Finding the pressure at which YMgScO4 (Aem2) has the desired band gap

Calculations with HSE06, run in the unnamed code, are used to find the pressure that gives YMgScO4 (Aem2) a band gap of 5.372 eV within 0.006 eV. The structures used were those relaxed previously with PBE, a separate method. Runs can be carried out at the following settings only: 0, 3, 6 and 12 GPa.

The search begins at 0 GPa, with a result of 5.250 eV. The first value, obtained at the extreme setting, falls short of the target. Only one side is left open, and the next run, with 3 GPa, gives 5.297 eV. The last two runs, joined by a straight line, point to about 7.8 GPa. At 6 GPa, the nearest setting available, the result is 5.328 eV. From a straight line through the last two points, about 10.3 GPa is expected to meet the target. The nearest setting is 12 GPa, and it gives 5.368 eV. Since this is within the tolerance, the search is closed, having taken four runs in total.

For reference, the runs are collected in the following table in the order carried out.

| pressure (GPa) | band gap (eV) |
|---|---|
| 0 | 5.250 |
| 3 | 5.297 |
| 6 | 5.328 |
| 12 | 5.368 |